Search among 11 crystals of four elements for a formation energy of -1.17 eV/atom, within 0.04 eV/atom. Method: SevenNet-l3i5 in SevenNet, one candidate per run.

The table below lists the mean nearest-neighbour distance of every candidate, taken from earlier calculations.

\begin{tabular}{lrr}
\hline
candidate & structure & mean nearest-neighbour distance (Å) \\
\hline
YAlInN3 & P2\_1 & 2.02 \\
BaSr2Zr3O9 & P-3m1 & 2.27 \\
MgTaInC & P-6m2 & 2.43 \\
Zr4Ti4ZnAg3 & I4mm & 2.87 \\
ScAlCdTe4 & I-4 & 2.71 \\
GeAs2Te2S2 & Imm2 & 2.47 \\
FeCoNi3Pt3 & P-4m2 & 2.56 \\
Cs2PtI3Cl3 & R3m & 2.81 \\
Nb4BPO2 & P-3m1 & 2.30 \\
TiNb3Ru5W & Pm & 2.63 \\
ScAlGaN3 & Cm & 1.94 \\
\hline
\end{tabular}

Guide for the choice: in earlier results on crystals of four elements, those with a larger mean nearest-neighbour distance mostly had a higher formation energy.

Starting with YAlInN3, the calculation gives -0.95 eV/atom.

A candidate with a smaller mean nearest-neighbour distance should bring the value down. The next one is ScAlGaN3, whose mean nearest-neighbour distance is 1.94 Å, and it gives -1.14 eV/atom.

This is the crystal that was sought. The search ends.